The question for Ba2ZrSnO6 (P4/mmm) is this: at which biaxial strain in the (001) plane does its minimum direct gap come to 3.909 eV, within 0.030 eV? Calculations with mBJ in VASP 6.6.1 will tell us. The geometries entering these calculations come from a prior relaxation with PBEsol. Here the choice is limited: a run can be performed at -2.4, -1.2, 0, +1.2 and +2.4 %, and at no other setting.

At 0 %, the first calculation gives a value of 3.829 eV. The value is below the target, but from one run alone we cannot tell in which direction to go. A second run at +1.2 % gives 3.696 eV. A linear estimate from the last two runs places the target near -0.7 %. The nearest setting we can use is -1.2 %, and there the calculation gives 3.956 eV. The search ends without a setting that hits the target. The results for the neighbouring settings -1.2 % and 0 % bracket 3.909 eV, but neither lies within the tolerance. Interpolating linearly between them, the target would be reached at about -0.8 %, while the closest actual result is that of -1.2 %, 3.956 eV.